Searching crystals that contain oxygen for a target minimum direct gap

We look for a minimum direct gap of 6.1 eV, within 0.2 eV, among 11 crystals that contain oxygen. Each candidate is calculated in turn with DD-r2SCANH in VASP. The crystal structures were relaxed beforehand with PBEsol, a different method from the one used for these values. Each candidate's mean atomic mass is known beforehand:

| candidate | structure | mean atomic mass (u) |
|---|---|---|
| LaAl2BiO6 | P-3m1 | 49.78 |
| Li3PO4 | I-42m | 14.47 |
| Li3VO4 | I-42m | 16.97 |
| Na2GaH4ClO4 | P4/nmm | 18.27 |
| BaMg2O3 | Immm | 38.99 |
| PbTiO3 | Amm2 | 60.61 |
| SrTiO3 | Amm2 | 36.70 |
| TaAgO3 | cubic perovskite | 67.36 |
| Li3NbO4 | I-42m | 22.22 |
| Na2BH4ClO4 | P4/nmm | 13.36 |
| SrMg2O3 | Immm | 30.70 |

For crystals that contain oxygen, earlier results suggest that mean atomic mass and minimum direct gap move in opposite directions: a higher mean atomic mass usually means a smaller minimum direct gap. This is how the candidates are chosen.

The search begins with Li3NbO4, whose minimum direct gap is 8.7 eV.

Above the target. Next is BaMg2O3, with a mean atomic mass of 38.99 u, which is higher. The calculation gives 6.1 eV.

This crystal is the one that was looked for, so the search stops here.